Target for this search: a density of states near the Fermi level of 1.17 states/eV per atom, within 0.02 states/eV per atom, among 8 films that contain ruthenium. The candidates are calculated one by one with r2SCAN+rVV10 in the unnamed code.

Earlier calculations provide the mean nearest-neighbour distance for every candidate, as given in the following table.

```json
[
  {"candidate": "Ru3W3S2O10(100)", "crystal structure": "–", "film": "10 Å, S at the surface", "mean nearest-neighbour distance (Å)": 1.97},
  {"candidate": "ThRu2Ge2(100)", "crystal structure": "I4/mmm", "film": "8.5 Å", "mean nearest-neighbour distance (Å)": 2.55},
  {"candidate": "RuWO4(100)", "crystal structure": "–", "film": "10 Å, O at the surface", "mean nearest-neighbour distance (Å)": 1.92},
  {"candidate": "NiRuSi4(101)", "crystal structure": "P4/mmm", "film": "6.4 Å", "mean nearest-neighbour distance (Å)": 2.30},
  {"candidate": "Ru3W3Se2O10(100)", "crystal structure": "–", "film": "10 Å, Se at the surface", "mean nearest-neighbour distance (Å)": 1.99},
  {"candidate": "PdRu3(111)", "crystal structure": "Cu3Au type", "film": "17.5 Å", "mean nearest-neighbour distance (Å)": 2.63},
  {"candidate": "ZrRuP(001)", "crystal structure": "Pnma", "film": "3.6 Å", "mean nearest-neighbour distance (Å)": 2.41},
  {"candidate": "Al6CoNi3Ru2(010)", "crystal structure": "Cmmm", "film": "18.7 Å", "mean nearest-neighbour distance (Å)": 2.46}
]
```

Earlier results for films that contain ruthenium show that those with a larger mean nearest-neighbour distance mostly have a higher density of states near the Fermi level. This trend guides the choice of candidates here.

The first calculation, for NiRuSi4(101), yielded 0.37 states/eV per atom. The value lies below the target. The next calculation was for ThRu2Ge2(100), which has a larger mean nearest-neighbour distance (2.55 Å), and the result was 0.65 states/eV per atom. As the value is too low, the search moved to a larger mean nearest-neighbour distance, choosing PdRu3(111) (2.63 Å). The calculation gave 1.18 states/eV per atom. The result matches the target of 1.17 states/eV per atom, so this is the crystal that was looked for. The search took three runs.